We searched for the strain along [1-100] under uniaxial stress at which Al3Ga5N8 (P3m1) had a volume per atom of 11.08 Å³, allowing a deviation of 0.01 Å³. All runs used PBEsol in VASP. We restricted ourselves to -1, -0.5, 0, +0.5 and +1 %, because no calculations could be carried out at any other setting.

As a starting point we chose 0 %. The result was 11.03 Å³.

We were too low at this stage. Since stretching a crystal usually gives it more volume, we moved to +1 %, on the side that should correct this. That run gave 11.08 Å³. Since this was close enough to the target of 11.08 Å³, no further runs were needed.